The aim is to establish, by r2SCAN calculations in VASP, the strain along the line at right angles to a shortest lattice vector under uniaxial stress at which the band gap of Sb2S2O (single layer) equals 2.358 eV to within 0.005 eV. The settings that can be calculated are 0, +1.2, +2.4 and +4.8 %. Values in between cannot be run.

The first run, at 0 %, gives 2.261 eV.

The first result, taken at the end of the range, falls short of the target. That leaves settings on one side only, and +1.2 % is tried next, giving 2.289 eV.

A straight line through the last two runs suggests +4.2 %. The nearest setting that can be used is +4.8 %, giving 2.356 eV.

That is close enough to the target, and the search stops at this point.

The following table summarises every run, in the sequence in which each was made.

| strain (%) | band gap (eV) |
|---|---|
| 0 | 2.261 |
| 1.2 | 2.289 |
| 4.8 | 2.356 |